We are given 10 crystals of space group C2/c and need one with a formation energy of -3.3144 eV/atom, to within 0.0900 eV/atom. Candidates are calculated one by one using PBEsol in VASP 6.6.1. From earlier calculations we already have the volume per atom for every candidate:

| candidate | volume per atom (Å³) |
|---|---|
| Zr3HfO8 | 11.02 |
| GeSn3 | 24.78 |
| Ba2TeO5 | 15.98 |
| Pb2TeO5 | 14.70 |
| RbLiF2 | 15.53 |
| YNbO4 | 12.07 |
| CaSn2O5 | 13.99 |
| YTaO4 | 12.09 |
| Al2Si2O7 | 10.61 |
| CsSbO2 | 23.42 |

Here we rely on earlier results for crystals of space group C2/c, in which a larger volume per atom mostly goes together with a higher formation energy. To start, we take Pb2TeO5, which gives -1.2255 eV/atom. To bring the value down, Zr3HfO8 is calculated (volume per atom 11.02 Å³, smaller): -3.5676 eV/atom. A straight line through the last two results puts the target at a volume per atom of about 11.42 Å³. Of the remaining candidates, YNbO4 (12.07 Å³) comes nearest and gives -3.3016 eV/atom. This is the crystal we were looking for, so the search ends.